Among 12 crystals that contain gallium, the one with a band gap of 0.31 eV, within 0.04 eV, is sought. The band gap is calculated with PBE in GPAW for one candidate at a time. The geometries are those obtained from an earlier relaxation with PBE+D3(BJ).

Known values of the mean atomic mass for the candidates are collected in the table below.

| candidate | mean atomic mass (u) |
|---|---|
| Ga2Tl2TeSe3 (P3m1) | 114.1 |
| Ga2InSe2S (Cm) | 74.0 |
| GaSbP2 (P3m1) | 63.4 |
| Ga4Se3S (P3m1) | 68.5 |
| GaInSeS (P-3m1) | 73.9 |
| GaInS2 (P-3m1) | 62.2 |
| GaSe (R3m) | 74.3 |
| Ga3InSe3S (P3m1) | 74.1 |
| Ga2TeSe (R3m) | 86.5 |
| NbGaSe2S2 (P3m1) | 64.1 |
| GaS (P6_3/mmc) | 50.9 |
| Ga2In2TeSe3 (P3m1) | 91.7 |

Earlier results for crystals that contain gallium show that those with a higher mean atomic mass mostly have a smaller band gap. This is used to guide the choice of candidates.

For Ga2In2TeSe3, the first candidate, the calculated band gap is 0.00 eV. The last result falls short of the target. A candidate with a lower mean atomic mass is therefore calculated: Ga2TeSe (86.5 u), which yields 0.29 eV. With this result inside the tolerance, the crystal is identified as the one sought, after two runs.